Question: at which pressure does the minimum direct gap of H2C9S2N2Cl2 (P-1) reach 1.538 eV, within 0.009 eV? I answer it with mBEEF calculations in VASP. The geometries come from an earlier relaxation with HSE06+D3. I can only run the calculations at 0, 0.5, 1, 1.5 and 2 GPa.

Starting point: 0 GPa, giving 1.637 eV.

With the first run at an end of the range and its value too high, only settings on one side remain. I tried 1 GPa and got 1.535 eV.

This is close enough to 1.538 eV, and the search ends.

Interpolating between runs places exactly 1.538 eV near 0.971 GPa.